Screening crystals that contain phosphorus for a target density of states near the Fermi level

To find a density of states near the Fermi level of 0.32 states/eV per atom, within 0.01 states/eV per atom, among 9 crystals that contain phosphorus, we calculate the density of states near the Fermi level of single candidates in turn, with r2SCAN+rVV10 in VASP. The atomic positions and cell shapes come from an earlier relaxation with r2SCAN+D3(BJ).

We start from the mean atomic mass of the candidates, known in advance and given in the following table.

\begin{tabular}{lrr}
\hline
candidate & structure & mean atomic mass (u) \\
\hline
VP2S6 & R3 & 33.92 \\
Ti2PTe2 & R-3m & 76.38 \\
InB2PN2 & P3m1 & 32.57 \\
GaB3P2N2 & Cm & 24.01 \\
WP2 & I4/mmm & 81.93 \\
InB3P2N2 & Cm & 29.65 \\
SiGeP2Cl2 & Pmm2 & 38.93 \\
InB3PN3 & P3m1 & 27.53 \\
AlB3P2N2 & Cm & 18.67 \\
\hline
\end{tabular}

For crystals that contain phosphorus, earlier results suggest that mean atomic mass and density of states near the Fermi level mostly rise together. A candidate with a higher mean atomic mass is therefore likely to have a higher density of states near the Fermi level, and we choose accordingly.

1. Our first candidate, Ti2PTe2, has a density of states near the Fermi level of 0.41 states/eV per atom.
2. The value lies above the target. Moving to a lower mean atomic mass, we calculate SiGeP2Cl2, whose mean atomic mass is 38.93 u, and get 0.31 states/eV per atom.

This crystal meets the requirement, which completes the search.